## A crystal with a chosen surface energy among films with (10-10) faces

To find, among 10 films with (10-10) faces, the one with a surface energy of 2.929 J/m², within 0.100 J/m², I calculated the candidates one by one using PBEsol in GPAW 26.7.0. Earlier calculations give the mean nearest-neighbour distance for every candidate, and I have collected these in the following table.

```
candidate        crystal structure    film  mean nearest-neighbour distance (Å)
MgZnSe2(10-10)              P6_3mc   7.1 Å                                 2.41
CrTe(10-10)              NiAs type   7.0 Å                                 2.74
Hf2TiN3(10-10)               P-3m1   8.1 Å                                 2.08
Sn3Te2Se(10-10)              P-3m1  11.4 Å                                 2.93
Ru2B3(10-10)              P6_3/mmc   5.0 Å                                 1.97
InAg3(10-10)                 P-3m1  10.4 Å                                 2.82
Ru(10-10)                      hcp  14.0 Å                                 2.61
LiTlGe(10-10)               P6_3mc  15.6 Å                                 2.74
CuAu3Sn4(10-10)              P-3m1  11.1 Å                                 2.69
CrPtTe4(10-10)               P-3m1  13.7 Å                                 2.63
```

In earlier results for films with (10-10) faces, the ones with a larger mean nearest-neighbour distance mostly have a lower surface energy, so I picked candidates with that in mind. My first choice was LiTlGe(10-10), and its surface energy turned out to be 0.507 J/m². Being too low, the result pointed to a crystal with a smaller mean nearest-neighbour distance. That was Hf2TiN3(10-10), at 2.08 Å, with a result of 3.006 J/m². That matches 2.929 J/m², so this crystal is the one the search was after.